We have 9 crystals that contain fluorine and want the one whose formation energy is -1.7562 eV/atom, give or take 0.0300 eV/atom. Each candidate is calculated separately with PBE+D3(BJ) in VASP 6.6.1.

The mean atomic mass of each candidate, known in advance, is listed here.

```
candidate	structure	mean atomic mass (u)
Na4SrSe2F2	P4/mmm	42
Li2AuF5	Cmcm	38
Ta2PN2F	Pc	73
CuSbI2F2	P4mm	80
LiSbBr2F2	P4mm	54
LuCuH2F2	R3m	46
AgAsNF	R3m	54
NbSbF8	C2/m	37
LiYH2F2	R3m	23
```

Among crystals that contain fluorine, a higher mean atomic mass has mostly gone together with a higher formation energy in earlier results, and we can use that to pick candidates.

For LuCuH2F2, the first one tried, the formation energy is -1.4355 eV/atom. The result is above the target, so I moved to a crystal with a lower mean atomic mass, namely Li2AuF5 (38 u). That gives -1.9541 eV/atom. Drawing a straight line through the last two points, the target sits near a mean atomic mass of 41 u. The closest remaining crystal is Na4SrSe2F2, at 42 u, which gives -1.7680 eV/atom. With -1.7680 eV/atom, Na4SrSe2F2 is close enough to -1.7562 eV/atom. The search needed three runs.